# Searching crystals that contain gallium for a wanted value of band gap

Using LDA in CP2K, we calculated the band gap of one candidate at a time, looking among 10 crystals that contain gallium for a value of 0.4 eV within 0.1 eV.

From earlier calculations, the formation energy was available for all candidates, as shown here.

| candidate | formation energy (eV/atom) |
|---|---|
| YGaO3 (R3c) | -3.01 |
| GaInSbAs (Cm) | -0.16 |
| MgZnGaAgS4 (I-4) | -0.90 |
| GaInSbP (Pmm2) | -0.15 |
| Ga3In2As4N (R3m) | -0.20 |
| Ga5SbAs2P2 (Imm2) | -0.30 |
| GaInSb2 (Pmn2_1) | -0.10 |
| Ga2PBr (R3m) | -0.34 |
| GaInBiAs (Pmm2) | -0.07 |
| Al3GaSb2AsP (Pm) | -0.31 |

The choice was guided by earlier results for crystals that contain gallium: among them, a higher formation energy mostly came with a smaller band gap. A first run was made for MgZnGaAgS4, giving 1.6 eV. Being too high, the result led to the choice of GaInBiAs, a crystal with a higher formation energy of -0.07 eV/atom, which yielded 0.0 eV. Drawing a straight line through the last two results, we estimated that the target lay at a formation energy of about -0.28 eV/atom. The closest remaining candidate was Ga5SbAs2P2 (-0.30 eV/atom), which gave 0.4 eV. The value was close enough to 0.4 eV, and the search stopped with this crystal.